# Finding a crystal with a given density among crystals that contain bromine

There are 11 crystals that contain bromine to choose from. The aim is a density of 4.868 g/cm³, within 0.100 g/cm³. Candidates are calculated one after the other with r2SCAN+rVV10 in the unnamed code. The following table gives one known value per candidate, the mean atomic mass.

| candidate | structure | mean atomic mass (u) |
|---|---|---|
| Cs2MgPbBr6 | Pmm2 | 97.7 |
| HfBrN | Pmmn | 90.8 |
| MnBr2 | R-3m | 71.6 |
| RbKAl2Br8 | Cmmm | 68.1 |
| FeBr2 | CdI2 type | 71.9 |
| CrSBr | Pmmn | 54.7 |
| Pb3I5Br | P3m1 | 148.4 |
| Ge3I5Br | P3m1 | 103.6 |
| In2BrN | P-6m2 | 80.9 |
| C4S3Br4 | P-1 | 42.2 |
| Sc2PBrCl2 | P2/m | 45.3 |

Earlier results for crystals that contain bromine help here. In them, mean atomic mass and density mostly increase together. The choice of candidate follows from this.

We start with MnBr2. The calculation gives 4.479 g/cm³. The value lies below the target. So the next candidate should have a higher mean atomic mass. We take In2BrN, whose mean atomic mass is 80.9 u. The result is 5.188 g/cm³. A linear estimate from the last two results points to a mean atomic mass of about 76.7 u. The closest remaining candidate is FeBr2, with 71.9 u. Its result is 4.853 g/cm³. This is within the tolerance of the target. This crystal is the one we were looking for.